Target: an elastic constant C12 of 42 GPa, within 5 GPa. Candidates: 12 crystals with the cubic perovskite structure. Each is calculated in turn with PET-OMat-S in UPET. Each candidate's mean nearest-neighbour distance is already known from earlier calculations, as listed below.

| candidate | mean nearest-neighbour distance (Å) |
|---|---|
| RbBiO3 | 2.349 |
| KTaO3 | 2.180 |
| YFeTe3 | 2.794 |
| KMnF3 | 2.308 |
| CrPbO3 | 2.114 |
| CsCuCl3 | 2.695 |
| BaNbO3 | 2.248 |
| KCuH3 | 2.016 |
| TaAgO3 | 2.164 |
| CsPbI3 | 3.462 |
| NaZnH3 | 1.995 |
| MoPbO3 | 2.214 |

For crystals with the cubic perovskite structure, earlier results link a larger mean nearest-neighbour distance to a lower elastic constant C12 in most cases, which helps pick the next candidate.

CsPbI3 comes first. Its elastic constant C12 is 5 GPa. The last result is too low. A smaller mean nearest-neighbour distance points to YFeTe3 (2.794 Å), which gives 44 GPa. A match. Search finished after two runs.